Calculations with PET-OMat-S in UPET were used to find the biaxial strain in the (001) plane at which the in-plane stress of PdPb2 (I4/mcm) came to -1.00 GPa, to within 0.09 GPa. Runs were available for -1, -0.5, +0.5 and +1 %, and only for these.

Starting at +1 %, the calculation returned 0.69 GPa. The result up to this point was too high, and more stretching needs more tensile stress. The search accordingly moved to -0.5 %, where the value was -0.51 GPa. From the last two runs, a linear estimate placed the target near -1.11 %. Since -1 % was the closest available setting, it was used, giving -1.04 GPa. With this the target of -1.00 GPa was met within the tolerance, and the search stopped.